Among 11 crystals that contain oxygen, the aim was to find one with a density of 9.37 g/cm³, within 0.20 g/cm³. Each candidate was calculated separately with r2SCAN in VASP. The mean atomic mass of each candidate was already known and is listed in the following table.

```
candidate           mean atomic mass (u)
HfWO5 (C2)                         63.19
VPb2Se2ClO8 (P2_1)                 56.19
ZnSn2O3 (Cmm2)                     58.47
WBi2O6 (Cmce)                      77.53
LiO (Pnma)                         11.47
Zn2AsO5 (P-1)                      35.71
Pr2O3 (P-3m1)                      65.96
Li4TaNb3O12 (R3)                   33.97
Ga2O3 (Pbcn)                       37.49
AlBiO3 (P-3m1)                     56.79
Ca2TaFeO6 (P4/mmm)                 41.29
```

The choice was guided by earlier results for crystals that contain oxygen, in which a higher mean atomic mass was mostly found together with a higher density.

I started with Zn2AsO5, which gave 4.85 g/cm³.

To bring the value up, a candidate with a higher mean atomic mass was needed. The choice was WBi2O6, at 77.53 u, and its result was 9.50 g/cm³.

This crystal was therefore the one sought, found after two runs.